We searched 12 crystals of space group I-4 that contain selenium for a transverse speed of sound of 1.61 km/s within 0.01 km/s, calculating one candidate at a time with PET-OMat-S in UPET.

Below are the mean nearest-neighbour distances of the candidates, as found in earlier calculations.

```
candidate,mean nearest-neighbour distance (Å)
ZnCu2GeSe4,2.432
CdCuAgSiSe4,2.430
ScGaCu2Se4,2.464
LiCdAgSiSe4,2.434
Ga2HgSe4,2.495
InAg2BSe4,2.311
GaCuHg2Se4,2.507
CaMgGaAgSe4,2.553
VGaCu2Se4,2.437
MgCuAgSiSe4,2.416
CdCuAgSnSe4,2.517
BeAg2SnSe4,2.405
```

Following earlier results for crystals of space group I-4 that contain selenium, in which a larger mean nearest-neighbour distance mostly came with a lower transverse speed of sound, the choice is made accordingly. Starting with VGaCu2Se4, the transverse speed of sound comes out as 1.92 km/s. Above the target, hence CaMgGaAgSe4 next, whose mean nearest-neighbour distance of 2.553 Å is larger. Result: 1.62 km/s. That matches 1.61 km/s within tolerance, and this crystal is the one looked for, found after two runs.